For Na3ScF6 (P2_1/c), I searched for the biaxial strain in the (001) plane that gives an in-plane stress of -1.110 GPa, within 0.200 GPa. The runs used PBEsol in VASP 6.6.1. At the moment the only settings I can compute are -2, -1, +1 and +2 %.

The first run, at -2 %, gives -1.998 GPa.

The current value is too low. The relevant fact here is that more stretching needs more tensile stress. Following it, the next setting is -1 %. That run gives -0.977 GPa. That is within the tolerance, so the search stops here.